The question was at which share of Ru replaced by Mo the density of RuSi (WC type) reaches 7.389 g/cm³, within 0.060 g/cm³. I answered it with PBEsol calculations in the unnamed code. For the setting itself, the options are limited to 0, 25, 50, 75 and 100 %.

At 100 %, the first result was 7.083 g/cm³. After the first result came back too low at an end of the range, the search could only go one way. 50 % was next in line and returned 7.648 g/cm³.

Drawing a straight line through the last two results puts the target near 73 %, so I went to the closest setting, 75 %, and got 7.378 g/cm³. This lands close enough to the target of 7.389 g/cm³, and the search ended after three runs.